# Which strain along [0001] under uniaxial stress gives NbSiC2 (P3m1) the wanted uniaxial stress

Runs with PBEsol in VASP 6.6.1 were used to locate the strain along [0001] under uniaxial stress at which the uniaxial stress of NbSiC2 (P3m1) equals 8.6 GPa to within 0.9 GPa. The set of possible settings is fixed: -2.4, -1.2, +1.2 and +2.4 %.

A first calculation at +1.2 % returns 4.5 GPa. So far the value is too low. The next setting follows from the fact that more stretching needs more tensile stress, which points to +2.4 %. Its result is 9.0 GPa. With this result inside the tolerance, the search is complete after two runs.